This search looks for an electron affinity of 4.05 eV, within 0.06 eV, among 12 single layers. Each candidate is calculated in turn with AM05 in Quantum ESPRESSO. All structures had been relaxed with PBE before these calculations. The table gives the band gap of the candidates, taken from earlier calculations.

```
candidate  band gap (eV)
Bi2Te3               1.0
Sb2Te3               0.7
WMoS4                1.7
MoS2                 1.7
CaMgCl4              5.4
Mo3Se2S4             1.6
SnSe2                0.8
Hf3Se5S              1.0
Ge2SeS               1.4
PtSnS4               1.2
Sn2SeS               1.2
MoSe2                1.5
```

Earlier results for single layers show that a larger band gap mostly goes with a smaller electron affinity. This trend guides the choice of candidates.

1. PtSnS4 is calculated first. The result is 4.81 eV.
2. This exceeds the target. The next candidate has a larger band gap. We choose WMoS4, with 1.7 eV, which yields 4.06 eV.

This lies within the tolerance, so this crystal is the one looked for.